Matching a required substitution energy within point defects in crystals that contain tin

Among 10 point defects in crystals that contain tin, we look for one whose substitution energy equals 2.5 eV within 0.1 eV. Quantum ESPRESSO calculates the substitution energy at the PBEsol level for one candidate at a time.

Earlier calculations supply the distance to the site's neighbours for every candidate. The table collects these values.

| candidate | crystal structure | defect | mean distance to neighbours (Å) |
|---|---|---|---|
| CaSiSnO5 | C2/c | Nb-doped, cell of 32 atoms | 1.85 |
| Nb6SnPb | Pm-3 | In-doped, cell of 32 atoms | 2.95 |
| LaSn3 | Cu3Au type | As-doped, cell of 32 atoms | 3.30 |
| SnSiO4 | Cmmm | N-doped, cell of 24 atoms | 1.78 |
| Ni3Sn | P6_3/mmc | Pb-doped, cell of 24 atoms | 2.65 |
| CdSnO3 | R32 | Bi-doped, cell of 30 atoms | 2.24 |
| SiGeSn2O8 | Cmmm | Sb-doped, cell of 48 atoms | 2.05 |
| SnP | rock salt | Ge-doped, cell of 32 atoms | 2.79 |
| Si3SnO8 | Pmmm | Al-doped, cell of 36 atoms | 1.89 |
| YNbNi2Sn2 | R3m | Ca-doped, cell of 24 atoms | 2.97 |

Within point defects in crystals that contain tin, a larger distance to the site's neighbours mostly means a lower substitution energy, as earlier results show. This trend steers the selection.

The first candidate is Ge-doped SnP, with a substitution energy of 0.4 eV. The value undershoots, so we select Al-doped Si3SnO8, whose distance to the site's neighbours of 1.89 Å is smaller. This gives 1.1 eV. To raise the value, we pick a crystal with a smaller distance to the site's neighbours, N-doped SnSiO4 at 1.78 Å. It gives 4.5 eV. From the last two results, a linear estimate gives a distance to the site's neighbours of about 1.84 Å. The closest candidate left is Nb-doped CaSiSnO5 (1.85 Å), which gives 2.4 eV. The target of 2.5 eV is met by Nb-doped CaSiSnO5 at 2.4 eV. The search takes four runs.